The aim is to find the pressure at which Sc2AlIn3N6 (Pmm2) has a density of 6.64 g/cm³, within 0.01 g/cm³. Method: PBEsol in VASP 6.6.1. The available settings are 0, 2, 4 and 8 GPa, and no others can be run.

The first run, at 4 GPa, gives 6.71 g/cm³.

The value so far is too high. Since pressure raises the density, the next setting is 2 GPa. It gives 6.64 g/cm³. That result is close enough to 6.64 g/cm³. The search stops after two runs.